## Finding the pressure at which CoRuSi4 (P4/mmm) reaches a target density of states near the Fermi level

At what pressure does CoRuSi4 (P4/mmm) reach a density of states near the Fermi level of 0.453 states/eV per atom, within 0.004 states/eV per atom? Calculations with PBE in CP2K can answer that, as follows. The set of settings is fixed at 0, 4, 8 and 16 GPa, and runs outside that set are not possible.

Starting at 8 GPa, the calculation gives 0.405 states/eV per atom. This is too low. One run does not show which direction to move in, so the second run is at 16 GPa, giving 0.375 states/eV per atom. A linear estimate based on the last two runs suggests -4.8 GPa. The closest setting is 0 GPa, and the calculation there gives 0.455 states/eV per atom. That counts as a match for the target, and the search is finished after three runs.